**Search over biaxial strain in the (001) plane for a target volume per atom of HfTi7Si8 (Pm)**

The question addressed was at what biaxial strain in the (001) plane the volume per atom of HfTi7Si8 (Pm) would be 14.567 Å³, with a tolerance of 0.030 Å³. It was answered by a series of PBEsol calculations in VASP. Runs were possible only at the following settings: -4.5, -3, -1.5 and 0 %.

At 0 %, the initial calculation yielded 14.811 Å³. The current value was too high, and because stretching a crystal usually gives it more volume, the search turned to the side this implied. At −3 % the result was 14.338 Å³. Drawing a straight line through the two most recent results gave an estimate of about −1.5 %. At −1.5 %, the nearest setting available, the value was 14.565 Å³. As this was within the tolerance, the search stopped at that point.